Which strain along [001] under uniaxial stress brings the minimum direct gap of HfSnO4 (Cmmm) to 2.20 eV, within 0.01 eV, can be answered with WC calculations in GPAW, and that is what was done here. Before these calculations, all structures had been relaxed with PBEsol. The choice is restricted to -2.4, -1.2, 0, +1.2 and +2.4 %, since those are the only settings at which runs can be made.

A first calculation at +1.2 % comes out at 2.26 eV. That is too high, and since a single run does not show which way to go, a second run was made at +2.4 %, giving 2.20 eV. The result is within the tolerance, which ends the search after two runs.